For ScAlN2 (P-4m2), the biaxial strain in the (001) plane is sought that brings the Poisson's ratio to 0.356, within 0.001, using PBEsol calculations in Quantum ESPRESSO. No setting other than -1, 0, +1 and +2 % can be run.

The search starts at 0 %, which gives 0.346. Below the target, and with one run the way to go is unclear. The run at −1 % gives 0.357. At −1 %, the value of 0.357 meets the target of 0.356. The search took two runs. Exactly 0.356 would follow at about −0.91 %, by interpolation between the runs.